### Finding the right electron affinity among films that contain carbon

Which of 8 films that contain carbon has an electron affinity of 3.606 eV, to within 0.090 eV? To find out, the electron affinity is calculated for one candidate at a time with PBEsol in GPAW. The structures used here come from an earlier relaxation with r2SCAN, a different method from the one used for the values. Previous calculations supply the band gap of all the candidates, gathered in the table below.

| candidate | crystal structure | film | band gap (eV) |
|---|---|---|---|
| GePb2C(11-20) | R3m | 4.0 Å | 0.470 |
| CsCSN(100) | Pnma | 15.9 Å | 4.201 |
| CaCN2(11-20) | R-3m | 7.4 Å | 3.006 |
| HfSiC2(11-20) | R3m | 8.2 Å | 0.706 |
| Ag2CO3(001) | P2_1/m | 9.8 Å | 1.057 |
| Si3Ge2SnC2(11-20) | P3m1 | 3.6 Å | 1.004 |
| CaC2(110) | I4/mmm | 10.8 Å | 1.422 |
| SiC(10-10) | wurtzite | 8.0 Å, H-capped | 2.984 |

Among films that contain carbon, a larger band gap has usually gone together with a smaller electron affinity. That pattern steers the search.

The first candidate is GePb2C(11-20), with an electron affinity of 3.880 eV. That is too high, so the next candidate should have a larger band gap: Si3Ge2SnC2(11-20), with 1.004 eV. It gives 3.954 eV. The result for Si3Ge2SnC2(11-20) moved away from the target, against the rule of thumb, so the band gap is not all that counts. The search goes on. Since the value is above the target, a crystal with a larger band gap comes next. CaC2(110), whose band gap is 1.422 eV, yields 3.566 eV. This is the crystal being sought, so the search ends here.